**Matching a wanted ionisation energy within a set of films with (100) faces**

The task is to find, among 8 films with (100) faces, a crystal with an ionisation energy of 7.759 eV, within 0.200 eV. We calculate the ionisation energy for one candidate after another, with HSE06 in VASP 6.6.1. The crystal structures were not relaxed with the same method. That step had already been done with PBEsol. The table below summarizes the band gap of each candidate, taken from earlier calculations.

```
candidate       crystal structure                   film  band gap (eV)
Al3SbAs2(100)                Imm2                 10.3 Å            1.3
TiO2(100)                    Pbcn                  9.1 Å            4.0
CsHF2(100)                      –  9 Å, F at the surface            8.1
Ti2CO2(100)                 I-4m2                  9.8 Å            0.9
Ca4P2O(100)                I4/mmm                 11.1 Å            0.7
AlGa4As4P(100)              I-4m2                  8.0 Å            1.7
NbAs(100)                  I4_1md                  3.4 Å            0.2
ZrTiO4(100)                 I-4m2                  5.8 Å            4.2
```

The choice is guided by what earlier results show for films with (100) faces. Within this group, a larger band gap mostly comes with a higher ionisation energy.

1. We start the search with AlGa4As4P(100) and obtain 5.535 eV.
2. Since the value is too low, the next candidate should have a larger band gap. We take ZrTiO4(100), with 4.2 eV, which gives 7.663 eV.

Since this falls within the tolerance, this crystal is the answer, found after two runs.